### Tuning the density of ZrHf2NbO8 (Pmm2) by biaxial strain in the (001) plane

At which biaxial strain in the (001) plane does the density of ZrHf2NbO8 (Pmm2) reach 8.72 g/cm³, within 0.03 g/cm³? Calculations with PET-OMAD-S in UPET answer the question. Calculations are available only at -2, -1, 0, +1 and +2 %.

At 0 %, the first calculation gives 8.59 g/cm³. The value found up to this point is too low. Stretching a crystal usually lowers its density, so the search moves to -1 %, where the result is 8.71 g/cm³. That is close enough to the target of 8.72 g/cm³, and the search stops here.